Locating the strain along [010] under uniaxial stress at which CuAu2Sn3 (C2/m) reaches a set uniaxial stress

At which strain along [010] under uniaxial stress does the uniaxial stress of CuAu2Sn3 (C2/m) reach -0.65 GPa, within 0.07 GPa? We answer this with PBE calculations in SIESTA. We can run the calculation at -2, -1, +1 and +2 %, but not at any other setting.

We start at +2 % and obtain 0.66 GPa.

The current result is too high, and more stretching needs more tensile stress. The search accordingly continues with +1 % and obtains 0.25 GPa.

From the last two runs, a linear estimate gives -1.2 %. At -1 %, the closest available setting, the result is -0.32 GPa.

Drawing a straight line through the last two points gives about -2.2 %. The nearest setting we can use, -2 %, yields -0.67 GPa.

The result is close enough to -0.65 GPa, and no further runs are needed.